### A crystal with a target mean nearest-neighbour distance among crystals of three elements

The question is which of 12 crystals of three elements has a mean nearest-neighbour distance within 0.0400 Å of 2.1978 Å. Calculations with PBEsol in VASP are made for one candidate after another. The mean atomic mass of each candidate is already known and listed below.

```
candidate  structure  mean atomic mass (u)
GeNi2O4       spinel                 36.29
CaMg2S3        P-3m1                 30.81
Nb2CoSi2        Immm                 60.18
Dy2NiIr      Heusler                143.98
CoIrMo2         P3m1                110.76
TiCuO2          R-3m                 35.85
Ba2ZnO3         C2/c                 64.67
ZrMnO3           R-3                 38.83
KTlBr2         P-3m1                100.82
MgCd7O8           Pm                 58.70
Na3LiH4        Pm-3m                  9.99
Co4PtGe        P-6m2                 83.91
```

Earlier results for crystals of three elements show that those with a higher mean atomic mass mostly have a larger mean nearest-neighbour distance. This guides the choice of candidates.

Beginning with CoIrMo2, the calculated mean nearest-neighbour distance is 2.5908 Å.

Since the result lies above the target, a crystal with a lower mean atomic mass is taken next: Ba2ZnO3, at 64.67 u, which gives 2.1962 Å.

This value is within the tolerance. The search thus ends after two runs with this crystal.